Among 13 point defects in crystals that contain indium, we seek one with a change in volume per atom of 1.923 % (within 0.300 %). Candidates are calculated singly, with PBE in GPAW 26.7.0, until one meets this.

Earlier calculations give the distance to the site's neighbours for every candidate, as set out in the following table.

```
candidate	crystal structure	defect	mean distance to neighbours (Å)
In5As2P3	Imm2	20% Zn	2.467
Ti2InC	P6_3/mmc	25% Ag	3.047
GaInTe2	R-3m	Sn-doped, cell of 28 atoms	3.108
ZnIn2Se4	I-42m	10% Si	2.339
AlInBAs3	P3m1	Hg-doped, cell of 24 atoms	2.607
AlInAs2	P-4m2	Pb-doped, +3% biaxial strain in the (001) plane, cell of 32 atoms	2.830
InCuSe2	I-42d	12.5% Sn	2.753
GaIn3As4	R3m	Hg-doped, cell of 32 atoms	2.651
In2FeS4	spinel	25% Co	2.379
AlInP2	R3m	Mg-doped, cell of 28 atoms	2.503
Nb6AlIn	Pm-3	16.7% Ta	3.047
Ga2InAu2	P6_3/mmc	Cd-doped, cell of 30 atoms	2.896
Ga2In2SbAs3	Amm2	25% Pb	2.816
```

Earlier results for point defects in crystals that contain indium show that those with a larger distance to the site's neighbours mostly have a larger change in volume per atom. This guides the choice of the next candidate.

1. For the first candidate, Cd-doped Ga2InAu2, the change in volume per atom comes out at -0.139 %.
2. That is too low, so the next candidate is a crystal with a larger distance to the site's neighbours: Sn-doped GaInTe2, whose distance to the site's neighbours is 3.108 Å. It gives 1.800 %.

This crystal meets the requirement, and the search is complete.